In this exercise, the biaxial strain in the (010) plane is varied until the density of BaSnS2 (P2_1/c) lies within 0.01 g/cm³ of 4.91 g/cm³. The density is calculated with LDA in GPAW 26.7.0. You may choose from 0, +1, +2 and +3 %, and no other settings are possible.

Starting at +2 %, the result is 4.77 g/cm³. So far the result is too low, and it is known that stretching a crystal usually lowers its density. The search therefore continues with 0 % and obtains 4.91 g/cm³. That is close enough to 4.91 g/cm³ to lie within the tolerance, so the search stops after two runs.